The task is set for LaAlO3 (cubic perovskite). At which strain along [111] under uniaxial stress does its volume per atom come to 10.43 Å³, within 0.02 Å³? Calculations with LDA in VASP 6.6.1 are used to answer this. No settings other than -4.5, -3, -1.5 and 0 % can be used for the runs.

The first run is made at 0 %. It gives 10.49 Å³. The present value is too high. The side to search is set by a known relation: stretching a crystal usually gives it more volume. Accordingly −1.5 % is used. It yields 10.39 Å³. Between −1.5 % and 0 %, no further settings are available. The target of 10.43 Å³ falls between their results, but neither is within the tolerance. The closer value, 10.39 Å³, is given by −1.5 %. By a straight line between the two results, the target would be reached at about −0.9 %.